At which share of Sr replaced by Li does the density of states near the Fermi level of Sr (bcc) reach 0.594 states/eV per atom, within 0.060 states/eV per atom? Calculations with PBEsol in GPAW 26.7.0 answer this. We can run at 0, 25, 50, 75 and 100 % and at no other setting.

A first calculation at 100 % yields 0.490 states/eV per atom. With the first run at an extreme setting and its value too low, the search can only continue to one side. 50 % gives 0.957 states/eV per atom.

With the target between the values at 50 % and 100 %, a run at 75 % follows, giving 0.784 states/eV per atom. No available setting reaches 0.594 states/eV per atom within tolerance. It lies between the results for the neighbours 75 % and 100 %, of which 100 % is closer, with 0.490 states/eV per atom. A straight line between them gives about 91 %.